Which of the crystals that contain caesium has the wanted minimum direct gap

Among 11 crystals that contain caesium, we look for a minimum direct gap of 5.26 eV within 0.20 eV. Candidates are run one after another, with AM05 in VASP. The relaxed structures come from PBE. Known values of the mean atomic mass for the candidates:

\begin{tabular}{lr}
\hline
candidate & mean atomic mass (u) \\
\hline
Cs3AlF6 (Fm-3m) & 54.0 \\
Cs2LaYZn2Te6 (C2/m) & 115.8 \\
CsTlBrF2 (Imm2) & 91.0 \\
Cs3RbF4 (Cmmm) & 70.0 \\
Cs3YbF6 (Fm-3m) & 68.6 \\
Cs2CdSnI6 (P4/m) & 125.8 \\
CsInBrF2 (Imm2) & 73.1 \\
CsRbCl8 (Pc) & 50.2 \\
Cs2Ge2I3Br3 (Pmmm) & 103.1 \\
CsRbBr8 (Pc) & 85.8 \\
Cs2SnPbBr6 (P4/mmm) & 107.1 \\
\hline
\end{tabular}

We use a trend from earlier results for crystals that contain caesium: where the mean atomic mass is higher, the minimum direct gap is mostly smaller.

1. We start with Cs3AlF6, which gives 6.28 eV.
2. Above target. Cs3YbF6 has a higher mean atomic mass, 68.6 u, and gives 6.05 eV.
3. The linear estimate is a mean atomic mass of about 118.7 u. The closest remaining candidate is Cs2LaYZn2Te6, at 115.8 u, which gives 1.51 eV.
4. Fitting a straight line to the last two results points to about 76.8 u in mean atomic mass. Among those left, CsInBrF2 is nearest with 73.1 u. Its result is 3.24 eV.
5. That falls short. A lower mean atomic mass should help, so we take Cs3RbF4 with 70.0 u. It yields 5.33 eV.

That is the crystal we were after. The search ends.